### Biaxial strain in the (0001) plane needed for a target band gap in Hf4SeS7 (P3m1)

At which biaxial strain in the (0001) plane does the band gap of Hf4SeS7 (P3m1) reach 0.679 eV, within 0.010 eV? Calculations with revPBE in VASP answer this. The structures used here come from an earlier relaxation with PBE+D3(BJ). The data set covers -2.25, -1.5, -0.75 and 0 % and no other settings.

We start at −0.75 %. This gives 0.746 eV. This is too high. One run does not show which way to go, so a second run is made at −2.25 %. It gives 0.552 eV.

By a straight line through the last two points, the target lies at about −1.27 %. Nearest setting: −1.5 %. Result: 0.673 eV. This is close enough to 0.679 eV. The search is complete.

The table below lists all runs described above, in the order they were made.

```
strain (%)  band gap (eV)
−0.75               0.746
−2.25               0.552
−1.5                0.673
```